# Determination of the biaxial strain in the (0001) plane required for a target mean nearest-neighbour distance in GaIn3O6 (R3)

The aim was to identify the biaxial strain in the (0001) plane at which GaIn3O6 (R3) has a mean nearest-neighbour distance of 2.034 Å, within 0.001 Å. To this end, PET-OMAD-S calculations were carried out with UPET 0.3.1. No runs are possible at settings other than -3, -2, -1 and 0 %.

The search was started at 0 %, where 2.049 Å was found. The value obtained so far was too high. Since stretching a crystal usually moves its atoms apart, the search moved to -2 %, which gave 2.034 Å. This result agrees with the target within the tolerance, so that no further runs were required.